For AlGaPN (R3m), we search for the pressure that yields a density of 3.87 g/cm³, allowing a deviation of 0.01 g/cm³. Each trial is a calculation with PET-MAD-S 1.6 in UPET 0.3.1. The calculations, however, can only be carried out at 0, 2, 4, 6 and 8 GPa, and at no other settings.

Starting at 0 GPa, we obtain 3.80 g/cm³. The result up to this point is too low. It is known that pressure raises the density, so the setting has to be shifted accordingly, and with 4 GPa the calculation gives 3.93 g/cm³.

Drawing a straight line through the two latest results, we expect the target near 2.2 GPa. We therefore run at 2 GPa, the closest setting available, and obtain 3.87 g/cm³. With this result inside the tolerance, the search stops, having taken three runs in total.